The question addressed here is at which biaxial strain in the (001) plane the minimum direct gap of ZrSi2O6 (C222) comes to 5.28 eV, allowing a deviation of 0.01 eV. Calculations with PBE, run in GPAW 26.7.0, are used to answer it. Calculations in this data set can be run only at 0, +1.5, +3 and +4.5 %, and no intermediate settings are available.

At +1.5 %, the starting point, the calculation yields 5.25 eV.

The result is too low, but one run cannot show which way the setting should change, so the next calculation is done at +4.5 %. It gives 5.05 eV.

Since the previous step led away from the target, the setting is changed the other way, to 0 %, where the value is 5.28 eV.

This meets the target of 5.28 eV within the tolerance, and the search stopped after three runs in total.

All of the runs discussed so far are collected in the following table, in the order in which they were made.

```
strain (%)  minimum direct gap (eV)
1.5                            5.25
4.5                            5.05
0                              5.28
```